**Search over biaxial strain in the (0001) plane for a target in-plane stress of MgGeN2 (R3m)**

The target is an in-plane stress of 3.6 GPa for MgGeN2 (R3m), with a tolerance of 0.7 GPa. The setting varied is biaxial strain in the (0001) plane, and each point is calculated with LAK in VASP 6.6.1. Runs are restricted to -2, -1, +1 and +2 %, with no intermediate settings possible.

At -2 %, the first calculation yields -7.8 GPa. Because more stretching needs more tensile stress, a value that is too low points to +1 % as the next setting. That run gives 3.5 GPa. That matches the target of 3.6 GPa within the tolerance, and the search stops here.